The share of Cl replaced by I required for KCl (rock salt) to have a density of 2.69 g/cm³, within a tolerance of 0.06 g/cm³, is found through a series of PBEsol calculations in Quantum ESPRESSO 7.5. Runs can be carried out at 0, 25, 50, 75 and 100 %, and at no other setting.

At 0 %, the initial run gives 2.05 g/cm³.

The value from the first run, made at the end of the available range, is too low. The search accordingly moves to the settings that remain on one side, beginning with 50 %, which gives 2.68 g/cm³. This is within the tolerance, and the search ends after two runs.